# Locating a target elastic constant C33 within a set of crystals of space group P3m1

Among 9 crystals of space group P3m1, we searched for one with an elastic constant C33 of 322 GPa, within 10 GPa, calculating one candidate at a time with UPET at the PET-OMat-S level.

The mean nearest-neighbour distance of each candidate is known from earlier calculations and is listed in the following table.

| candidate | mean nearest-neighbour distance (Å) |
|---|---|
| Al2NiRh | 2.4576 |
| Zn5NiO6 | 1.9995 |
| Cd3Hg3TeS5 | 2.6022 |
| ZrTiRuN3 | 2.1349 |
| NaAsTeSe | 2.6838 |
| Zr3CrMo4N8 | 2.1949 |
| GaIn2Sb2N | 2.4445 |
| CoCu5Ag2 | 2.5662 |
| Co3Ni5Si2Ge2 | 2.3445 |

For crystals of space group P3m1, earlier results indicate that the elastic constant C33 is mostly lower where the mean nearest-neighbour distance is larger. We use this to guide the choice.

A first calculation for Zr3CrMo4N8 gives 551 GPa. With the result above the target, we turned to CoCu5Ag2, whose mean nearest-neighbour distance of 2.5662 Å is larger, and found 205 GPa. On a linear estimate from the two most recent results, the target corresponds to a mean nearest-neighbour distance near 2.4406 Å. The closest remaining candidate is GaIn2Sb2N, at 2.4445 Å. Its result is 95 GPa. The value for GaIn2Sb2N departs further from the target, against the expected trend, so the mean nearest-neighbour distance is evidently not the only factor. Being too low, this led us to a candidate with a smaller mean nearest-neighbour distance, namely Co3Ni5Si2Ge2 (2.3445 Å), for which the calculation gives 318 GPa. With 318 GPa, Co3Ni5Si2Ge2 meets the target of 322 GPa, after four runs.